Memo: elastic constant C44 requirement and candidate selection among crystals that contain nickel

Question: which of 10 crystals that contain nickel has an elastic constant C44 of 142.1 GPa, within 4.0 GPa? The elastic constant C44 is calculated for one candidate at a time with SevenNet-l3i5 in SevenNet.

For each candidate, the volume per atom is already known from earlier calculations:

```
candidate,structure,volume per atom (Å³)
FeNi2Pt,P-6m2,12.589
TiFeNi3Pd3,P-4m2,13.232
CoNi3,I4/mmm,10.839
CoNiRu,I4mm,11.735
CoNi2Mo,F-43m,12.003
Ni3Cu3Sn2,R-3m,13.697
Mn6NiIrN2,Fm-3m,11.552
Sr2Ni2O5,P4/mmm,12.792
Al2Ni9Ge,P-3m1,11.287
Co2NiRuSi8,P4/mmm,13.464
```

Guided by earlier results for crystals that contain nickel, where a larger volume per atom mostly came with a lower elastic constant C44, the search picks candidates accordingly. First up is Sr2Ni2O5, at 34.5 GPa. That is too low, so a crystal with a smaller volume per atom is next: CoNi3, with a volume per atom of 10.839 Å³. It gives 144.9 GPa. The crystal meets the requirement, so no further candidates are checked. Total: two runs.